### Finding a crystal with a set Debye temperature among crystals of space group Fm-3m

The question in this part is which of 12 crystals of space group Fm-3m has a Debye temperature of 444 K, within 20 K, where the Debye temperature is calculated for one candidate at a time with SevenNet-0+D3(BJ) in SevenNet 0.13.0.

The table below gives the volume per atom for each candidate, taken from earlier calculations.

| candidate | volume per atom (Å³) |
|---|---|
| BaSrZr2O6 | 14.865 |
| NaScTi2O6 | 11.122 |
| SrTi2PbO6 | 12.144 |
| Ba2TiPbO6 | 14.337 |
| NaCeTi2O6 | 11.560 |
| NaTi2BiO6 | 11.541 |
| Ba2TaAlO6 | 12.834 |
| K2PdF6 | 15.903 |
| Ba2TaAsO6 | 14.433 |
| Ba2NbAlO6 | 12.912 |
| Cs2GePbCl6 | 32.856 |
| Ba2ScNbO6 | 14.192 |

Since earlier results for crystals of space group Fm-3m show that a larger volume per atom generally comes with a lower Debye temperature, this was used as a guide in the search. I started with SrTi2PbO6, and its Debye temperature comes out as 547 K. Because the last result is too high, K2PdF6 was taken next, as its volume per atom of 15.903 Å³ is larger, and the calculation gives 228 K. A linear estimate from the last two results places the target near a volume per atom of 13.358 Å³. Among the candidates left, Ba2NbAlO6 is closest at 12.912 Å³, and its result is 523 K. According to a straight line through the last two results, a volume per atom of about 13.713 Å³ should meet the target. The closest of the remaining crystals is Ba2ScNbO6, with 14.192 Å³, which gives 517 K. Since the result is too high, I chose a crystal with a larger volume per atom next, namely Ba2TaAsO6 (14.433 Å³), and it gives 403 K. This is too low, so the next candidate should have a smaller volume per atom: Ba2TiPbO6, with a volume per atom of 14.337 Å³, which gives 435 K. Since this result lies within the tolerance, this crystal is the one being looked for, and the search was complete after six runs.